To find the pressure that gives Ni2Ge (P6_3/mmc) a lattice parameter a of 3.9676 Å within 0.0030 Å, I ran a series of PBEsol calculations with VASP. Only a fixed set of settings could be run, namely 0, 3, 6 and 9 GPa.

The starting point was 9 GPa, where the value came out as 3.9270 Å. It is known that pressure usually shortens the lattice parameters. Because the current value was too low, this pointed to 6 GPa as the next setting, and the run there gave 3.9419 Å. A linear estimate from the last two results puts the target near 0.8 GPa. I used the closest available setting, 0 GPa, which gave 3.9745 Å. With the target bracketed by 0 GPa and 6 GPa, I chose 3 GPa, which lies in between, and obtained 3.9577 Å. The search ended without a match. The target of 3.9676 Å falls between the results for the neighbouring settings 0 GPa and 3 GPa, but both lie outside the tolerance. I report 0 GPa as the closest, at 3.9745 Å, and linear interpolation places the target near 1.2 GPa.